Adjustment of the minimum direct gap of Si2GeO6 (C222) by strain along [010] under uniaxial stress

This entry records the search for the strain along [010] under uniaxial stress at which the minimum direct gap of Si2GeO6 (C222) reaches 4.44 eV, within 0.01 eV. Each run is a PBE calculation performed in CP2K 2026.2. Calculations are available only at the following settings: 0, +1, +2 and +3 %.

At +1 %, the initial calculation yields 4.42 eV. This is below the target. Since a single run does not show which direction to take, a second run is made at 0 %. It gives 4.44 eV. This is close enough to the target of 4.44 eV to satisfy the tolerance. The search therefore ends, having required two runs.